The question addressed here is what share of Pb replaced by Sn gives PbF2 (fluorite) a Poisson's ratio of 0.3664, allowing a deviation of 0.0006. It is answered by calculations with PBEsol in VASP. Results can be obtained at 0, 25, 50, 75 and 100 %, but not at intermediate or further settings.

The value obtained at 0 %, the starting point, is 0.3592. The value from the first run, taken at an end of the range, was too low. Since the search cannot go further in that direction, it proceeds to 50 %, where the value is 0.3664. This value meets the target within the tolerance, and the search is therefore complete.